This entry records a search for the strain along [010] under uniaxial stress at which SnSeS (Cc) has a minimum direct gap of 3.16 eV, to within 0.01 eV. All runs use PBE0 in PySCF 2.15.1. Structural relaxation was carried out separately, with r2SCAN, before the present calculations. It should be recorded that runs were possible at -1.6, -0.8, 0, +0.8 and +1.6 % and at no other settings.

Starting at 0 %, the calculation yielded 3.21 eV. The value exceeds the target, and one run alone does not indicate the direction. A second run at +0.8 % gave 3.23 eV.

A linear estimate from the last two results places the target near −2.00 %. The run at −1.6 %, the closest setting available, gave 3.16 eV. This result falls within the accepted tolerance around the target of 3.16 eV. No further setting was tested.